The minimum direct gap of AlGaO3 (C2/m) as a function of biaxial strain in the (001) plane: search for the target value

The biaxial strain in the (001) plane at which the minimum direct gap of AlGaO3 (C2/m) reaches 3.83 eV within 0.02 eV is sought. It is determined by PBEsol calculations with ABINIT. Calculations can be carried out only at -3, -2, -1 and 0 %.

A first run is made at 0 %, giving 3.50 eV.

With the end of the range already tried and found too low, the remaining settings all lay on one side. Of these, -2 % was chosen next. It gave 3.83 eV. This result lies within the tolerance of the target value, so no further runs were made.